## Finding the biaxial strain in the (001) plane at which Cd4Te2SeS (Pm) reaches a target density

Here is how I found the biaxial strain in the (001) plane at which Cd4Te2SeS (Pm) has a density of 5.601 g/cm³, to within 0.010 g/cm³. All runs were done with PBEsol in GPAW. Bear in mind that the calculations can be set up at -2.4, -1.2, 0, +1.2 and +2.4 % and at no other settings.

To begin with I tried 0 %, which gave 5.658 g/cm³. Since the value was too high and stretching a crystal usually lowers its density, the sensible next step was +1.2 %. It gave 5.598 g/cm³. Since this lies within the tolerance, the search was complete after two runs. An interpolation between the runs puts exactly 5.601 g/cm³ at around +1.14 %.